**KBr (rock salt): finding the share of Br replaced by H that gives the wanted Poisson's ratio**

At what share of Br replaced by H does the Poisson's ratio of KBr (rock salt) reach 0.252, within 0.006? We answer this with PBEsol calculations in Quantum ESPRESSO. Only a fixed set of settings can be run: 0, 25, 75 and 100 %.

We start at 0 %. The result is 0.279. The first run sat at one end of the settings, and the value was too high. There is nowhere to go but the other way. So the next run uses 75 %, which gives 0.241. Between 0 % and 75 % the value crosses the target. We run at 25 % in that range and get 0.270. Here the search ends without a match. Between the neighbouring settings 25 % and 75 %, the results bracket 0.252. Neither is close enough. The closer one is 75 %, at 0.241. A straight-line estimate puts the target at roughly 56 %.